Question: at which biaxial strain in the (001) plane does Ba3ZrSn2O9 (Cmmm) reach a density of 7.063 g/cm³, to within 0.010 g/cm³? The answer comes from rigid-ion Morse calculations run in LAMMPS 22 Jul 2025. We only have calculations at -2.25, -1.5, -0.75 and 0 %, so those are the settings to choose from.

At 0 %, the first result is 6.853 g/cm³.
The value so far is too low. Since stretching a crystal usually lowers its density, the next setting to try is -0.75 %, which gives 6.925 g/cm³.
Drawing a straight line through the last two results puts the target near -2.19 %. The nearest setting we can use is -2.25 %, with a result of 7.068 g/cm³.
This lands within the tolerance around the target of 7.063 g/cm³, so no further runs are needed.